Out of 15 crystals that contain niobium, we want the one with a minimum direct gap of 3.1 eV within 0.1 eV. The minimum direct gap comes from r2SCAN calculations in GPAW, done candidate by candidate. The crystal structures were relaxed beforehand with PBEsol, not with the method used for these values.

We have the mean atomic mass for all candidates in hand. Here it is.

<table>
<tr><th>candidate</th><th>mean atomic mass (u)</th></tr>
<tr><td>NbPb2BiO6 (Amm2)</td><td>81.2</td></tr>
<tr><td>K2TaNbO6 (Fm-3m)</td><td>44.8</td></tr>
<tr><td>LiNbO3 (P4mm)</td><td>29.6</td></tr>
<tr><td>TaNbO5 (Pmc2_1)</td><td>50.6</td></tr>
<tr><td>TaNbO5 (I4mm)</td><td>50.6</td></tr>
<tr><td>KBaNbPbO6 (F-43m)</td><td>57.3</td></tr>
<tr><td>NbInO4 (Cmmm)</td><td>45.3</td></tr>
<tr><td>KNbO3 (cubic perovskite)</td><td>36.0</td></tr>
<tr><td>LaNbO4 (P-4m2)</td><td>49.3</td></tr>
<tr><td>NbN (I4_1md)</td><td>53.5</td></tr>
<tr><td>YNbO4 (Cmmm)</td><td>41.0</td></tr>
<tr><td>NbCu3Te4 (P-43m)</td><td>99.2</td></tr>
<tr><td>KNbS2 (P6_3/mmc)</td><td>49.0</td></tr>
<tr><td>Sc2TaNbO8 (Immm)</td><td>41.0</td></tr>
<tr><td>YNbO4 (P2/c)</td><td>41.0</td></tr>
</table>

Among crystals that contain niobium, a higher mean atomic mass mostly goes with a smaller minimum direct gap, according to earlier results. This tells us where to look first.

For NbN, the first candidate, the minimum direct gap is 0.9 eV.

That is too low, so next we take a crystal with a lower mean atomic mass: KNbO3, whose mean atomic mass is 36.0 u. It gives 2.7 eV.

The linear estimate says a mean atomic mass of about 32.1 u. We pick LiNbO3, whose mean atomic mass of 29.6 u is the closest available, and obtain 3.1 eV.

That is close enough to 3.1 eV, and this crystal is the one we were after.